Density of MoC (WC type) and the pressure required for a given value

The task is to find the pressure at which MoC (WC type) has a density of 8.91 g/cm³, to within 0.02 g/cm³. The answer is sought through r2SCAN calculations in the unnamed code. The available runs are limited to the settings 0, 5, 10, 15 and 20 GPa.

The first calculation, at 0 GPa, yields 8.67 g/cm³. Given that pressure raises the density, a value that is too low points towards 5 GPa. The run at that setting gives 8.79 g/cm³. Linear estimation from the last two runs suggests 10.0 GPa. Taking the nearest available setting, 10 GPa, one obtains 8.90 g/cm³. That result lies within the tolerance, and the search is complete.